The strain along [11-20] under uniaxial stress is sought at which Cd2PI (P3m1) has a volume per atom of 32.724 Å³, with a tolerance of 0.010 Å³. Calculations with MACE-MPA-0 in MACE decide the question. The set of permitted settings is restricted to 0, +1, +2 and +3 %.

A first calculation at 0 % returns 32.654 Å³. The setting +1 % is chosen next, since the value so far is too low and stretching a crystal usually gives it more volume. The calculation at +1 % gives 32.723 Å³. The result lies within the tolerance, so the search ends here.